Finding the pressure that gives Al2Ga6TeSe7 (P3m1) a chosen lattice parameter c

Using PET-OMat-S+D3(BJ) in UPET, we search for the pressure at which the lattice parameter c of Al2Ga6TeSe7 (P3m1) comes to 30.779 Å, allowing a deviation of 0.100 Å. Our calculations admit no settings other than 0, 2, 4 and 8 GPa.

We begin at 4 GPa and obtain 30.500 Å. So far the value is too low. Given that pressure usually shortens the lattice parameters, the search turns to 2 GPa, where the calculation yields 31.047 Å. No available setting meets the target of 30.779 Å. It lies between the results for the neighbouring settings 2 GPa and 4 GPa, but both miss the tolerance. The search reports 2 GPa as the closest, with 31.047 Å, and a linear interpolation places the target at about 3.0 GPa.